# Selecting from films that contain lithium by ionisation energy

This section identifies which of 12 films that contain lithium has an ionisation energy of 4.001 eV, within 0.100 eV. We calculated candidates one by one with PBE in GPAW 26.7.0.

For each candidate, the band gap is known from earlier calculations, as shown in the following table.

| candidate | crystal structure | film | band gap (eV) |
|---|---|---|---|
| Li3As(11-20) | P6/mmm | 11.3 Å | 0.9 |
| LiPbIO(010) | C2/m | 6.1 Å | 2.9 |
| Li3PSe2S2(100) | P-42_1m | 15.4 Å | 1.9 |
| LiGaS2(11-20) | R3m | 7.2 Å | 3.0 |
| LiSbSe2(010) | Cm | 5.7 Å | 0.8 |
| Li3LaSeC(11-20) | P3m1 | 10.1 Å | 1.0 |
| LiGaAsI(11-20) | R3m | 8.3 Å | 1.4 |
| Li2NbSbO6(11-20) | R-3 | 5.2 Å | 2.4 |
| LiAlS2(11-20) | R3m | 5.7 Å | 2.1 |
| LiZnSb(10-10) | P6_3mc | 11.6 Å | 0.2 |
| Li2BrCl(110) | P4/mmm | 5.3 Å | 5.3 |
| Li2ScBiS4(010) | C2/m | 9.5 Å | 1.2 |

The choice of candidates followed a trend from earlier results for films that contain lithium. In these, the band gap and the ionisation energy mostly rise together.

The first candidate is LiSbSe2(010). Its ionisation energy is 5.066 eV. To lower the result, we chose LiZnSb(10-10), whose band gap is smaller (0.2 eV). This gives 4.072 eV. The result is within the tolerance, so the search ends with this crystal after two runs.